Our aim was to identify, among 16 crystals that contain tin, a crystal with a mean nearest-neighbour distance of 2.72 Å to within 0.03 Å. Each candidate's mean nearest-neighbour distance was calculated in turn with LDA in CP2K 2026.2. Below, each candidate appears with its mean atomic mass, which was available from the outset.

```
candidate     structure  mean atomic mass (u)
GeSn2C2            Imm2                  66.8
SnPbO3             Amm2                  74.8
Ni3Sn2Bi2            Cm                 118.8
MoSnSe4          P2_1/m                  88.4
TiSn2S6            C2/m                  53.1
Ag3SnP7          P2_1/m                  59.9
ZnAg2SnS4           I-4                  66.0
Si3Sn2C            P3m1                  55.6
Ge4Sn2Te3Se3         Cm                  95.6
Si3Sn5            P-43m                  84.7
SnPb2TeS2          C2/c                 120.8
TiZnCdSnO6           R3                  44.0
Si7Sn             I-42m                  39.4
GeSnSe2          P4/mmm                  87.3
Ge3SnTe2S2       P4/mmm                  82.0
SnTeSe             P3m1                 108.4
```

Among crystals that contain tin, a higher mean atomic mass has generally gone together with a larger mean nearest-neighbour distance in earlier results, so the search was steered accordingly.

Our starting point was TiZnCdSnO6, for which the calculation gave 1.97 Å. This is too low, so we turned next to a crystal with a higher mean atomic mass, namely SnTeSe, whose mean atomic mass is 108.4 u. It gave 2.86 Å. Drawing a straight line through the two most recent results points to a mean atomic mass of roughly 98.3 u. Among the candidates left, Ge4Sn2Te3Se3 lies closest, at 95.6 u, and its calculation returned 2.70 Å. The search therefore stopped with this crystal as the one being looked for.